## Matching a wanted band gap among crystals of space group I-4m2

Which of 11 crystals of space group I-4m2 has a band gap of 3.4 eV, within 0.1 eV? We calculate the band gap for one candidate at a time, with MS2 in GPAW. All calculations use structures relaxed with PBEsol. The candidates and their known mean atomic masses are listed below.

| candidate | mean atomic mass (u) |
|---|---|
| MgZn2Se3 | 65.3 |
| ZnCd2Te3 | 112.2 |
| AlIn2Sb3 | 103.7 |
| MgZn2O3 | 33.8 |
| MgScS2I | 52.1 |
| Al2GaN3 | 27.6 |
| In3SbP2 | 88.0 |
| LaTaO4 | 64.0 |
| MgZn2S3 | 41.9 |
| MgScTe2I | 90.3 |
| SiGe | 50.4 |

In earlier results for crystals of space group I-4m2, the band gap is mostly smaller where the mean atomic mass is higher. This is used to pick candidates.

Run 1, MgZn2O3: 1.5 eV. The value falls short, so we choose a lower mean atomic mass. Al2GaN3, with 27.6 u, gives 3.5 eV. This is the crystal that was looked for, and the search ends.